Which pressure gives NiPt3Si3Ge (Pm) a density of 11.120 g/cm³, within 0.050 g/cm³? Runs with PBE in VASP 6.6.1 settle the question. Calculations are available only at the following settings: 0, 4, 8, 12 and 16 GPa.

At 16 GPa, the first run yields 12.012 g/cm³. Because pressure raises the density and the value so far is too high, 8 GPa is the setting to try next. It gives 11.586 g/cm³. A linear estimate from the last two runs points to about -0.8 GPa. The closest setting available is 0 GPa, which gives 11.088 g/cm³. The value falls inside the tolerance around the target, 11.120 g/cm³, and the search ends.

The runs appear in the table below in the order in which they were carried out.

<table>
<tr><th>pressure (GPa)</th><th>density (g/cm³)</th></tr>
<tr><td>16</td><td>12.012</td></tr>
<tr><td>8</td><td>11.586</td></tr>
<tr><td>0</td><td>11.088</td></tr>
</table>